I wanted to find the biaxial strain in the (010) plane at which Si3Ge4Sn (Amm2) had a mean nearest-neighbour distance of 2.4027 Å, to within 0.0020 Å, and ran LDA calculations in VASP to find it. Runs were possible at -3, -2, -1 and 0 % and at no other settings.

My first run was at 0 %. It gave 2.4168 Å. Since stretching a crystal usually moves its atoms apart and the current value was too high, the next run went to -1 %. That run gave 2.4072 Å. The result had moved toward the target without reaching it, so I pushed on to -3 % and got 2.3923 Å. The last two runs, joined by a straight line, pointed to about -1.6 %. The closest setting I could use was -2 %, and it gave 2.3971 Å. The search ended without a match. 2.4027 Å lay between the results for the neighbouring settings -2 % and -1 %, yet both missed it by more than the tolerance. I reported -1 %, which gave 2.4072 Å, as the closest. Linear interpolation between the two put the target at roughly -1.4 %.